**Selecting among crystals that contain silicon by their density**

The aim is to find, among 11 crystals that contain silicon, a crystal whose density is 4.09 g/cm³ to within 0.09 g/cm³. Candidates were calculated one after another using PBE in VASP. The table below lists the mean atomic mass of each candidate, which is already known.

```
candidate    structure  mean atomic mass (u)
HfSiSnC           P3m1                 84.32
VSiGe             I4mm                 50.55
ZrWSi4            C2/m                 64.57
LaSiGe            P2/c                 79.88
TiNi6SiGe5       P-6m2                 60.87
V2Co2SiSn        P-4m2                 61.09
Co3NiSi4          P2_1                 43.48
ScVSiGe           P2_1                 49.15
Ti3Pd3Si2Ge      P-62m                 65.74
Y3Si6N11          P4bm                 29.47
Ba2VSiO6        P4/mmm                 44.97
```

Earlier results for crystals that contain silicon show that those with a higher mean atomic mass mostly have a higher density. This tendency guides the choice of the next candidate.

The search begins with ZrWSi4, which gives 7.04 g/cm³. The value lies above the target. Y3Si6N11, whose mean atomic mass is lower at 29.47 u, is therefore calculated next and gives 4.04 g/cm³. This is the crystal that was looked for, and the search concludes after two runs.